This search concerns BaSnO3 (cubic perovskite): which biaxial strain in the (111) plane brings its minimum direct gap to 2.96 eV, within 0.02 eV? Each run is a calculation with MGGAC in VASP. The structures used were those relaxed previously with HSE06, a separate method. Runs can be carried out at the following settings only: -3, -2, -1 and 0 %.

A first run is made at 0 %. It gives 2.82 eV.

Since the first run was made at an extreme setting and returned a value that was too low, the search can continue in one direction only. The next run used -2 % and gave 3.09 eV.

The last two runs, joined by a straight line, point to about -1.0 %. At -1 %, the nearest setting available, the result is 2.96 eV.

This agrees with the target of 2.96 eV within the tolerance. The search stops.